# Target electron affinity: a search through sheets that contain sulfur

Of 11 sheets that contain sulfur, one was sought with an electron affinity of 4.2 eV, within 0.1 eV. The electron affinity was calculated candidate by candidate, using rev-vdW-DF2 in CP2K 2026.2. For each candidate the band gap had been calculated before. The table gives these values.

```
candidate,form,band gap (eV)
PtSnSe3S,2 layers,0.561
PtS2,"parallel, S over S",1.372
ZrHf3SeS7,single layer,0.967
TiS2,2 layers,0.396
ZrSeS,2 layers,0.600
TiS3,single layer,0.314
MoS2,4 layers,0.967
NbS2Cl2,single layer,1.607
PtSnSe2S2,2 layers,0.811
WMoS4,2 layers,1.214
ZrHf3S8,2 layers,1.119
```

Among sheets that contain sulfur, a larger band gap had mostly gone with a smaller electron affinity in earlier results. The search was steered by this.

1. Run 1 was on ZrHf3S8. The electron affinity came to 5.5 eV.
2. Too high, so a crystal with a larger band gap was taken next: NbS2Cl2 (band gap 1.607 eV). It gave 4.2 eV.

That matched the target of 4.2 eV within the tolerance, and the search among crystals stopped here.